Which biaxial strain in the (10-10) plane puts the mean nearest-neighbour distance of Li4ZnIn2Co (R3m) at 2.623 Å, allowing 0.003 Å either way? Runs with PBEsol in the unnamed plane-wave code provide the answer. The calculations could be run only at -1.6, -0.8, 0, +0.8 and +1.6 %.

At 0 %, the first calculation yields 2.639 Å. A known effect guides the next step: stretching a crystal usually moves its atoms apart. The value so far is too high. So the search moves to -1.6 %. That run gives 2.606 Å. The last two runs define a straight line. It hits the target at roughly -0.78 %. At -0.8 %, the nearest setting, the value is 2.623 Å. This meets the target closely enough, and the search ends.

Here are all the runs, in the order they were carried out.

| strain (%) | mean nearest-neighbour distance (Å) |
|---|---|
| 0 | 2.639 |
| -1.6 | 2.606 |
| -0.8 | 2.623 |